## Search among crystals that contain cadmium for a wanted band gap

The task was to find which of 12 crystals that contain cadmium had a band gap of 1.970 eV, within 0.100 eV. The band gap was calculated with HSE06 in VASP for one candidate at a time. Before these calculations, the structures were relaxed with PBEsol. Before the search, the mean atomic mass of every candidate was already known. The values are listed here.

| candidate | structure | mean atomic mass (u) |
|---|---|---|
| CdAs | Pbca | 94 |
| Cd5TeS4 | I-4m2 | 82 |
| Cd4Pt | Ccce | 129 |
| Mg2CdHgTe4 | Cm | 109 |
| Mg2ZnCdO4 | P3m1 | 36 |
| Mg3ZnCdTe5 | Pm | 89 |
| CdGeP2 | Amm2 | 62 |
| MgSc4CdO8 | F-43m | 32 |
| Cd7Se2S5 | I-4m2 | 79 |
| Cd3P2 | P4_2/nmc | 80 |
| MgZn2CdO4 | Ima2 | 41 |
| TiCdN2 | I-42d | 47 |

The choice of the next candidate followed earlier results for crystals that contain cadmium, in which a higher mean atomic mass was mostly accompanied by a smaller band gap.

First, MgSc4CdO8 was calculated, giving a band gap of 5.333 eV. With the result too high, we chose Mg2CdHgTe4, whose mean atomic mass of 109 u was higher. Its calculation gave 1.806 eV. A linear estimate based on the last two results gave a mean atomic mass of about 105 u. CdAs, with 94 u, came nearest of the candidates left and gave 0.711 eV. With CdAs, the result moved away from the target although the rule of thumb suggested otherwise, so the mean atomic mass was not the only factor at work. The search continued. Because the last result was too low, Cd7Se2S5, with a lower mean atomic mass of 79 u, was calculated next and gave 1.926 eV. This crystal met the requirement, and no further candidates were checked.